The question addressed here is which of 14 crystals that contain gallium reaches a band gap of 2.82 eV, with a tolerance of 0.10 eV. It is answered by calculating the band gap with LDA in Quantum ESPRESSO, candidate by candidate. Relaxation of the crystal structures had been carried out beforehand with PBE.

The mean atomic mass of each candidate is already known and is listed below.

| candidate | structure | mean atomic mass (u) |
|---|---|---|
| Al2GaAs3 | I-4m2 | 58.1 |
| GaIn2Sb3 | I-4m2 | 110.8 |
| AlGa2Sb3 | Imm2 | 88.6 |
| LiGaF4 | R-3m | 25.4 |
| Ga2InBP4 | P3m1 | 48.6 |
| GaAlN2 | Pmn2_1 | 31.2 |
| Ga2SiGeO7 | Cm | 32.0 |
| Al2Ga3As5 | I-4m2 | 63.8 |
| AlGa3In4N8 | Pm | 50.5 |
| GaIn4Sb4As | R3m | 109.1 |
| Ga4As3P | P3m1 | 66.8 |
| GaCuO2 | Cmmm | 41.3 |
| AlGa2As2P | I-4m2 | 57.9 |
| YGa5N6 | C2/m | 43.5 |

Earlier results for crystals that contain gallium show that those with a higher mean atomic mass mostly have a smaller band gap. This trend guides the choice of the next candidate. Calculated first, AlGa3In4N8 gives a band gap of 0.36 eV. This lies below the target. With its lower mean atomic mass of 25.4 u, LiGaF4 is calculated next and gives 4.12 eV. A straight line through the last two results puts the target at a mean atomic mass of about 34.1 u. Among the remaining candidates, Ga2SiGeO7 comes nearest, with 32.0 u, and it gives 2.43 eV. The straight line defined by the last two results meets the target at a mean atomic mass of approximately 30.5 u. The next calculation is therefore for GaAlN2, whose mean atomic mass of 31.2 u is the closest available, and it gives 2.78 eV. With this result inside the tolerance, the crystal sought has been found after four runs.